# The electron affinity across films with (11-20) faces that contain chlorine and the choice of a candidate

The aim of this numerical experiment is to find, among 8 films with (11-20) faces that contain chlorine, one whose electron affinity is 3.962 eV within 0.080 eV. The electron affinity is calculated with PBEsol in VASP, one candidate at a time.

Earlier calculations provide the band gap for every candidate, and these values are collected in the table below.

| candidate | crystal structure | film | band gap (eV) |
|---|---|---|---|
| LiAgCl2(11-20) | R-3m | 7.4 Å | 2.54 |
| Li2HCl(11-20) | R-3m | 11.6 Å | 3.60 |
| NaAgBrCl(11-20) | R3m | 6.1 Å | 2.49 |
| Tl2BrCl(11-20) | R-3m | 4.5 Å | 3.59 |
| MgCdAsCl(11-20) | P3m1 | 4.4 Å | 1.34 |
| Cd2AsCl(11-20) | P3m1 | 8.9 Å | 0.70 |
| Ba2TlPCl2(11-20) | P-6m2 | 4.4 Å | 0.44 |
| CuCl(11-20) | wurtzite | 5.6 Å | 2.10 |

Earlier results for films with (11-20) faces that contain chlorine show that those with a larger band gap mostly have a smaller electron affinity, and this guides the choice of the next candidate.

1. As the first candidate we take NaAgBrCl(11-20). Its electron affinity comes out at 2.800 eV.
2. The result is below the target, so we continue with MgCdAsCl(11-20), a candidate with a smaller band gap (1.34 eV), and obtain 4.113 eV.
3. Since the result lies above the target, we turn to a crystal with a larger band gap, namely CuCl(11-20) at 2.10 eV. It gives 3.406 eV.

The search ends here without a match. Judging from the results so far and the rule that guided the selection, the sought crystal should have a band gap between 1.34 eV and 2.10 eV, yet none of the untried candidates falls within that interval. The closest result was that of MgCdAsCl(11-20), with 4.113 eV.